**Adjustment of the lattice parameter b of TaIrO4 (P2_1/c) by variation of the pressure**

For TaIrO4 (P2_1/c), the pressure is to be found at which the lattice parameter b comes to 4.9037 Å, with a tolerance of 0.0050 Å. The runs are done with r2SCAN in the unnamed code. The runs are restricted to 0, 5, 10, 15 and 20 GPa.

First, 0 GPa is tried. This gives 4.9600 Å.

It is known that pressure usually shortens the lattice parameters. With the current value too high, the search was therefore moved to 10 GPa, which gave 4.9071 Å.

The result lies close enough to the target, and no further runs are needed. In total, two runs were made.